## Selecting from crystals that contain oxygen by minimum direct gap

Among 11 crystals that contain oxygen, the search is for one with a minimum direct gap of 2.880 eV within 0.100 eV, using WC calculations in ABINIT, one candidate at a time. Relaxation of the crystal structures had been done beforehand with r2SCAN. Each candidate's mean atomic mass, known beforehand, appears in the table below.

| candidate | structure | mean atomic mass (u) |
|---|---|---|
| Sr2ZrSnO6 | Fm-3m | 48 |
| V2ZnO6 | C2/m | 29 |
| BaTiO3 | R3m | 47 |
| BaSO4 | Cmcm | 39 |
| ScAu2BiO4 | P-3m1 | 89 |
| RbAgO | I4/mmm | 70 |
| LuGaO3 | R3m | 59 |
| VIn2PO8 | Amm2 | 37 |
| CaTiO3 | Amm2 | 27 |
| SiGeO4 | Cmmm | 27 |
| Na4PbO3 | Cc | 43 |

Earlier results for crystals that contain oxygen show that those with a higher mean atomic mass mostly have a smaller minimum direct gap, and this guides the choice.

Starting with LuGaO3, the calculation gives 1.355 eV. Since the result is below the target, the next candidate has a lower mean atomic mass. The choice is VIn2PO8 (37 u), which gives 2.970 eV. This crystal is the one the search was looking for, found after two runs.